Sought here is the biaxial strain in the (0001) plane that gives MgGaInO4 (R3m) a minimum direct gap of 2.06 eV within 0.02 eV. The values come from PBE in CP2K 2026.2. All crystal structures had been relaxed with PBEsol before these calculations. At settings other than -3, -1.5, 0, +1.5 and +3 %, no runs can be done.

With 0 % as the starting point, the value is 2.26 eV.

Since the value is too high and a single run cannot tell the direction, +3 % is tried next, giving 2.05 eV. The target of 2.06 eV is met within the tolerance, and the search is complete after two runs.